**Finding the share of Mo replaced by W that gives MoTeSe (R3m) a target density**

For MoTeSe (R3m), which share of Mo replaced by W brings the density to 9.4 g/cm³, within 0.1 g/cm³? Each trial is an r2SCAN+D3(BJ) calculation in the unnamed plane-wave code. The available settings are 0, 33.3, 66.7 and 100 %. There are no runs at any other setting.

Starting point: 33.3 %, which gives 8.0 g/cm³.

66.7 % next, since the result is too low and a single run shows no direction. It gives 8.7 g/cm³.

Same direction, one step further: 100 %, with 9.4 g/cm³.

Inside the tolerance. The search finishes after three runs.